The goal here is to find, among 12 films with (001) faces that contain oxygen, a crystal with a work function of 3.330 eV, within 0.080 eV. Each candidate is calculated separately with PBE in VASP. The table below collects the mean nearest-neighbour distance of the candidates, taken from earlier calculations.

| candidate | crystal structure | film | mean nearest-neighbour distance (Å) |
|---|---|---|---|
| MgNiO2(001) | – | 8 Å, Mg at the surface | 2.09 |
| WO2(001) | P4_2/mnm | 5.4 Å | 1.92 |
| Sr2FeO4(001) | I4/mmm | 18.7 Å | 2.10 |
| ZnNiO2(001) | – | 8 Å, Zn at the surface | 2.10 |
| MgO(001) | Pm-3n | 3.8 Å | 1.94 |
| TaMoO4(001) | P2_1/c | 7.4 Å | 1.95 |
| MoO2(001) | P4_2/mnm | 6.4 Å | 1.87 |
| Sr2CuO4(001) | I4/mmm | 18.6 Å | 2.12 |
| SnO2(001) | I4_1/amd | 20.8 Å | 2.09 |
| RhRuO4(001) | P2_1/c | 5.1 Å | 1.89 |
| CdNiO2(001) | – | 8 Å, Cd at the surface | 1.99 |
| Mn3Cu2O5(001) | – | 11 Å, Cu at the surface | 2.03 |

For films with (001) faces that contain oxygen, a larger mean nearest-neighbour distance has mostly gone together with a smaller work function in earlier results, and this helps us decide which candidate to try. The first candidate is WO2(001), with a work function of 3.831 eV. Too high. The next choice is TaMoO4(001), with a larger mean nearest-neighbour distance of 1.95 Å, and it yields 4.989 eV. Against the rule of thumb, TaMoO4(001) took us further from the target. The mean nearest-neighbour distance is clearly not the only factor, so the search continues. Since the result is above the target, we look for a larger mean nearest-neighbour distance. Sr2FeO4(001), at 2.10 Å, gives 2.490 eV. From a linear estimate, a mean nearest-neighbour distance of about 2.05 Å should hit the target. Of the remaining crystals, Mn3Cu2O5(001) is closest at 2.03 Å, and its result is 4.466 eV. The value lies above the target. We therefore choose a crystal with a larger mean nearest-neighbour distance, namely MgNiO2(001) (2.09 Å), which gives 3.370 eV. Since this is close enough to 3.330 eV, we have found the crystal and stop here after five runs.